Tuning the shortest interatomic distance of Pb (fcc) by pressure

Task: find the pressure at which Pb (fcc) has a shortest interatomic distance of 3.264 Å (tolerance 0.030 Å). Calculations are run with PBE in the unnamed plane-wave code. Calculations can be carried out at -2, -1, 0, 1.8, 4.2, 9, 18, 30, 45 and 60 GPa and at no other settings.

Starting at 60 GPa, a value of 3.042 Å is found. The value so far is too low. Since pressure usually brings the atoms closer together, the next setting was taken on the side this indicates: 30 GPa, which gave 3.187 Å. By a straight line through the two latest results, the target lies at about 14.1 GPa. The run at 18 GPa, nearest to it, gives 3.281 Å. This is within the tolerance, and the search ends.